Which of 13 crystals that contain indium has a formation energy of −2.27 eV/atom, within 0.06 eV/atom? To find out, the formation energy is calculated with PBEsol in VASP for one candidate at a time. For every candidate the mean nearest-neighbour distance is already known from earlier calculations. The table below collects these values.

```
candidate	structure	mean nearest-neighbour distance (Å)
In3Cu5O4	C2/m	1.9776
TiInBi2O6	Amm2	1.9871
AlIn4P5	Cm	2.4722
AlGaIn5BP8	Pm	2.3305
Sc5In2N7	I4/mmm	2.2315
La2InRh2	P4/mbm	2.8840
ZnInCdPd	P4mm	2.8150
LiMg2In2Ni3	P-4m2	2.6588
Ga5InAs5P	P3m1	2.4546
ScInW2O8	P-3m1	1.8990
Al3In2AsP4	R3m	2.4043
Ga3InSb3P	Pm	2.5371
GaIn6P7	R3m	2.5016
```

For crystals that contain indium, earlier results link a larger mean nearest-neighbour distance to a higher formation energy in most cases. The choice of the next candidate follows this rule.

We begin with LiMg2In2Ni3, which gives −0.23 eV/atom.

Above the target as it is, this result calls for a crystal with a smaller mean nearest-neighbour distance. The choice falls on ScInW2O8, with 1.8990 Å, which gives −2.30 eV/atom.

That matches the target of −2.27 eV/atom within the tolerance, so this is the crystal that was looked for.